### Tuning the volume per atom of GaAlN2 (P-4m2) by biaxial strain in the (001) plane

At which biaxial strain in the (001) plane does GaAlN2 (P-4m2) reach a volume per atom of 11.07 Å³, within 0.01 Å³? We determine this by PBE+D3 calculations with VASP. Keep in mind that calculations are possible at -1, -0.5, 0, +0.5 and +1 % and at no other settings.

At 0 %, the first calculation gives 11.01 Å³.

Known from physics: stretching a crystal usually gives it more volume. With the current value too low, the search moves to +0.5 % and obtains 11.06 Å³. The result is within the tolerance, which completes the search. In total we made two runs.